### Share of Ge replaced by Si and the volume per atom of Ge3N4 (P6_3/m)

Search log for Ge3N4 (P6_3/m): which share of Ge replaced by Si gives a volume per atom of 11.4 Å³, with a tolerance of 0.1 Å³? Each point is a MACE-MPA-0+D3(BJ) calculation in MACE. We can run at 0, 33.3, 50, 83.3 and 100 %, with nothing in between.

The search starts at 33.3 %, which gives 11.7 Å³. The value lies above the target. Since one run cannot tell which direction helps, a second is made at 0 %, with 12.5 Å³.

From the last two runs, a linear estimate gives roughly 46 %. The closest setting that can be run is 50 %, and it yields 11.4 Å³. That is within tolerance, so the search stops here.

Below is the full list of runs, kept in the order in which they were done.

\begin{tabular}{lr}
\hline
share replaced (\%) & volume per atom (Å³) \\
\hline
33.3 & 11.7 \\
0 & 12.5 \\
50 & 11.4 \\
\hline
\end{tabular}